This search uses PBEsol in SIESTA 5.4.2 to find out at which biaxial strain in the (001) plane the strain normal to the plane of W3Mo2 (C2/m) comes to −1.2 %, within 0.1 %. Runs can be done only at -1.6, -0.8, +0.8 and +1.6 %, and at no other settings.

At −0.8 %, the first result is 0.6 %.

+0.8 % comes next, because the value is too high and a crystal that is stretched in a plane usually gets thinner across it. This run gives −0.6 %.

The last two runs, joined by a straight line, suggest about +1.60 %. At +1.6 %, the nearest setting on offer, the result is −1.3 %.

That falls within tolerance, which finishes the search in three runs.